Screening crystals that contain selenium by minimum direct gap

Using LDA in FLEUR, we calculate the minimum direct gap of 13 crystals that contain selenium one at a time until one comes to 2.878 eV, within 0.100 eV. Before these calculations, the structures were relaxed with a different method, r2SCAN+D3(BJ).

The table below lists the known mean atomic mass of each candidate.

| candidate | mean atomic mass (u) |
|---|---|
| AlSe (R3m) | 53 |
| Sn2Se3S (P3m1) | 84 |
| WMoSe2S2 (P-6m2) | 84 |
| Bi5SbTe5Se4 (P3m1) | 141 |
| HfSe2 (CdI2 type) | 112 |
| BiSbTeSe2 (R3m) | 123 |
| BeSe (wurtzite) | 44 |
| BSe (P-3m1) | 45 |
| HfSeS (C2/m) | 97 |
| SnSeS (P2/m) | 77 |
| WMoSe2S2 (P-3m1) | 84 |
| GaSe (P6_3/mmc) | 74 |
| HfSnSe2S2 (P3m1) | 87 |

Previous results for crystals that contain selenium point to a simple trend, in which those with a higher mean atomic mass mostly have a smaller minimum direct gap. The choice of candidates follows this trend.

We start with SnSeS, which gives 0.860 eV. Since this falls short, the next candidate should have a lower mean atomic mass. We take BeSe, with 44 u, and get 3.955 eV. A linear estimate from the last two results places the target near a mean atomic mass of 55 u. The closest remaining candidate is AlSe, at 53 u, which gives 1.834 eV. The straight line through the last two results meets the target at a mean atomic mass of about 49 u, so BSe, with 45 u, comes next. It gives 2.845 eV. So this is the crystal in question, and no further candidates need to be checked.